Question: at which strain along [110] under uniaxial stress does the density of ZnGa4CdO8 (F-43m) reach 6.21 g/cm³, within 0.01 g/cm³? Calculations with MACE-MPA-0+D3(BJ) in MACE 0.3.16 answer it. Runs are possible only at -2.4, -1.2, 0, +1.2 and +2.4 %.

Starting at 0 %, the calculation returns 6.23 g/cm³. Because stretching a crystal usually lowers its density, a value that is too high calls for a step toward +2.4 %. That run yields 6.18 g/cm³. The last two runs, joined by a straight line, point to about +1.0 %. The next run, at +1.2 %, the nearest available setting, gives 6.20 g/cm³. This meets the target of 6.21 g/cm³ within the tolerance, and the search stops.

The table below lists all runs in the order in which they were made.

| strain (%) | density (g/cm³) |
|---|---|
| 0 | 6.23 |
| 2.4 | 6.18 |
| 1.2 | 6.20 |